**Which of the crystals that contain aluminium has the maximum zone-centre phonon frequency without LO shift we are after?**

Which of 10 crystals that contain aluminium has a maximum zone-centre phonon frequency without LO shift of 255.44 cm⁻¹, within 20.00 cm⁻¹? We calculate the maximum zone-centre phonon frequency without LO shift with MACE-MPA-0 in MACE 0.3.16, one candidate at a time.

Each candidate comes with a known mean atomic mass, shown in this table.

```
candidate          mean atomic mass (u)
Lu2ScAlO6 (P-6m2)                  51.8
AlIn2P2N (P3m1)                    55.4
TiTaAl2 (Pmmm)                     70.7
La3AlN (Pm-3m)                     91.5
AlCo2Cu (C2/c)                     52.1
ScAlGa2N4 (R3m)                    33.4
ScAl2InN4 (P3m1)                   33.7
AlGaInAs3 (P3m1)                   72.7
ZnAlNO (Pca2_1)                    30.6
Al3CoNiRu (P4mm)                   49.9
```

To choose the next candidate, we use a trend seen in earlier results for crystals that contain aluminium: those with a higher mean atomic mass mostly have a lower maximum zone-centre phonon frequency without LO shift.

Starting with Lu2ScAlO6, we get a maximum zone-centre phonon frequency without LO shift of 782.75 cm⁻¹.

Too high. Next is La3AlN, whose mean atomic mass is higher, at 91.5 u. Its result is 206.51 cm⁻¹.

Too low. Next is AlGaInAs3, whose mean atomic mass is lower, at 72.7 u. Its result is 334.41 cm⁻¹.

This is where the search stops without a match. Going by the results so far and the rule we used to pick candidates, the crystal we want should have a mean atomic mass between 72.7 u and 91.5 u. None of the untried candidates falls in that window. The closest we got was La3AlN, with 206.51 cm⁻¹.